The question was at which thickness of a film with (100) faces the mean nearest-neighbour distance of TiSi (Pnma) reaches 2.4594 Å, to within 0.0009 Å. I've tried to answer it with PET-OMat-S calculations in UPET 0.3.1. The calculations can only be run at 6.5, 9.8, 13.1 and 16.3 Å.

A first calculation at 16.3 Å came out at 2.4774 Å.
The first run used a setting at one end of the range, and its result was too high. That leaves only the settings on one side, so I tried 13.1 Å next, which gave 2.4751 Å.
That step went the right way but not far enough, so I went further, to 9.8 Å, which gave 2.4708 Å.
That was the right direction but not far enough. Continuing to 6.5 Å gave 2.4599 Å.
That falls within the tolerance, so no further runs were needed.